Adjusting biaxial strain in the (0001) plane to reach a given volume per atom in GeSb2S4 (R3m)

The biaxial strain in the (0001) plane that brings the volume per atom of GeSb2S4 (R3m) to 23.37 Å³ ± 0.03 Å³ is sought, using rev-vdW-DF2 in VASP. The available settings are limited to -1.6, -0.8, 0, +0.8 and +1.6 %. No other values can be run.

Run 1 is at 0 %: 23.23 Å³. Stretching a crystal usually gives it more volume. As the value is too low, +1.6 % is the next setting to try. It gives 23.54 Å³.

The last two runs, joined by a straight line, meet the target at roughly +0.72 %. The next run is at +0.8 %: 23.38 Å³. This is close enough to 23.37 Å³. The search is complete.

Below, the runs appear in the order in which they were made, with their results.

| strain (%) | volume per atom (Å³) |
|---|---|
| 0 | 23.23 |
| 1.6 | 23.54 |
| 0.8 | 23.38 |